For K3Ta3B2O12 (P-62m), the share of K replaced by Rb giving a volume per atom of 13.31 Å³ (within 0.01 Å³) is determined by SevenNet-l3i5+D3(BJ) calculations in SevenNet 0.13.0. Calculations are available only at 0, 33.3, 66.7 and 100 %.

The run at 100 % comes first and gives 13.58 Å³. With the value of the first run too high at the extreme setting, the search can proceed in one direction only. It continues with 33.3 %, giving 13.40 Å³. The last step went the right way but not far enough, so 0 % is next. It gives 13.31 Å³. The result is within tolerance, which ends the search after three runs.